The question here is which biaxial strain in the (0001) plane gives NaInSe2 (R-3m) an elastic constant C11 of 74.1 GPa, within 1.0 GPa. It is answered by a series of PBEsol calculations in Quantum ESPRESSO. Calculations are available only at the settings 0, +1.2, +2.4 and +3.6 %.

Starting at 0 %, the calculation produces 89.0 GPa.

First run: extreme setting, value too high. Only the settings on one side remain, so +1.2 % comes next. Result: 81.8 GPa.

From the last two runs, a linear estimate puts the target at roughly +2.5 %. At +2.4 %, the nearest setting available, the result is 74.8 GPa.

That result is within the tolerance, and the search is complete after three runs.

The table below lists all runs described above, in the order in which they were carried out.

```
strain (%)  C11 (GPa)
0                89.0
1.2              81.8
2.4              74.8
```